Suppose we want the lattice parameter a of BaPt (NiAs type) to be 5.407 Å, give or take 0.010 Å. What share of Pt replaced by Al is needed? Calculations with MACE-MPA-0, using MACE, will tell us. Each calculation has to use one of the settings listed here: 0, 6.25, 12.5 and 25 %.

The first run, at 6.25 %, gives 5.214 Å. We are below the target, and we cannot tell from one result which way to go. A run at 25 % gives 5.400 Å. That falls within the tolerance, and the search is complete.